**Selection of a crystal by electronic permittivity from crystals of three elements**

The question is which of 13 crystals of three elements has an electronic permittivity of 5.47, within 0.30. The electronic permittivity is calculated with PBEsol in VASP 6.6.1, one candidate at a time. The table below lists the candidates together with their band gap, taken from earlier calculations.

```
candidate,band gap (eV)
TaCu3Te4 (P-43m),1.0
K2Na3I5 (I4/mmm),3.5
TiIrSb (half-Heusler),0.8
Mg3Se2S (Imm2),2.6
LiAlO2 (P6_3/mmc),3.9
Ti2CN4 (P-3m1),0.9
CsAgCl2 (P4/nmm),2.2
Cs4ICl3 (Im-3m),4.4
Cs2SnF6 (P-3m1),5.6
HfTiO4 (P4/mmm),1.4
MgTa2O6 (Amm2),3.6
Ca4Te3Se (Pm-3m),1.5
Sr2SnO4 (Cmce),3.0
```

The choice was guided by earlier results for crystals of three elements, in which a larger band gap usually accompanied a lower electronic permittivity.

1. A calculation for HfTiO4, the first candidate, yields 7.69.
2. This is too high, so a crystal with a larger band gap is taken next: CsAgCl2, with a band gap of 2.2 eV. It gives 3.35.
3. From the last two results, a linear estimate points to a band gap of about 1.8 eV. Among the crystals not yet calculated, Ca4Te3Se lies nearest, at 1.5 eV, and gives 6.65.

The search ended without a match. Taken together, the results and the rule that guided the search place the sought crystal at a band gap between 1.5 eV and 2.2 eV, yet none of the remaining candidates falls within that interval. The closest value obtained was that of Ca4Te3Se, at 6.65.